Here we search for the biaxial strain in the (001) plane that brings the volume per atom of Al4SbAs2P (Pmm2) to 24.148 Å³ within 0.030 Å³, using PBEsol in VASP. The available settings are 0, +1, +2 and +3 %, and no others can be used for a run.

The starting run at 0 % comes out at 23.694 Å³. At this point the value is too low. Recall that stretching a crystal usually gives it more volume. Following this, we move to +1 %, which gives 23.919 Å³. Drawing a straight line through the last two points, we expect the target at about +2.0 %. At +2 %, the nearest setting we can use, the result is 24.130 Å³. With this, we are within the tolerance of the target, and no further runs are needed.